For Li2ZnCdF6 (R3), the aim is a volume per atom of 11.714 Å³, within 0.010 Å³, and the biaxial strain in the (11-20) plane needed for it is sought through calculations with SevenNet-l3i5 in SevenNet. Runs could be performed at -1.5, -1, -0.5 and 0 % and at no other settings.

Starting at 0 %, the value obtained is 11.782 Å³. The value so far was too high. Since stretching a crystal usually gives it more volume, the next run moved to -1 %, which gave 11.639 Å³. By a linear estimate from the last two runs, the target lies at about -0.48 %. At -0.5 %, the nearest setting available, the value is 11.710 Å³. The result falls within the tolerance, which concluded the search.